### Picking a crystal with a set volume per atom from crystals that contain vanadium

Which of these 12 crystals that contain vanadium has a volume per atom of 7.29 Å³, give or take 0.40 Å³? One candidate at a time, SCAN calculations in GPAW 26.7.0 answer that. Each candidate's mean atomic mass is already available and listed here.

```
candidate     structure  mean atomic mass (u)
VH            rock salt                  26.0
VFeP       half-Heusler                  45.9
VFeBi      half-Heusler                 105.3
VMn           CsCl type                  52.9
VC            rock salt                  31.5
VPd3         Cu3Au type                  92.6
VN            rock salt                  32.5
VB2              P6/mmm                  24.2
VRuGe             P-6m2                  74.9
TaVW2              Pmmm                 149.9
VGe2B              P3m1                  51.8
VCl           rock salt                  43.2
```

Going by earlier results for crystals that contain vanadium, those with a higher mean atomic mass mostly have a larger volume per atom. This guides which one to try.

I began with VMn and got a volume per atom of 11.68 Å³.

Since the result is above the target, I picked VH, with a lower mean atomic mass of 26.0 u, and got 7.56 Å³.

Close enough: this is the crystal that was wanted.